The question is at which biaxial strain in the (111) plane the maximum atomic spin moment of Mn3S4 (Fd-3m) reaches 3.82 μB, within 0.01 μB. Calculations with PBE in SIESTA answer it. No settings other than 0, +1.2, +2.4 and +3.6 % were accessible to the calculations.

At +3.6 %, the first run yields 3.95 μB.

The first run, at the extreme end of the available settings, gives a value above the target, so only the settings on one side remain. The next is +1.2 %, which gives 3.82 μB.

This lies within the tolerance, and the search ends after two runs.